Biaxial strain in the (110) plane as a control on the in-plane stress of AlAs (zinc blende)

The aim is to find the biaxial strain in the (110) plane at which AlAs (zinc blende) attains an in-plane stress of −1.853 GPa, to within 0.200 GPa. Calculations with GFN1-xTB in tblite provide the answer. We restrict the runs to -1.6, -0.8, +0.8 and +1.6 %, and no intermediate settings are computed.

The search starts at −0.8 %, where the result is −0.969 GPa. The value so far is too high. Since more stretching needs more tensile stress, the search moves to −1.6 %, which gives −1.899 GPa.

This meets the target of −1.853 GPa within the tolerance, so no further runs are needed. Interpolating between the runs, we expect exactly −1.853 GPa at about −1.560 %.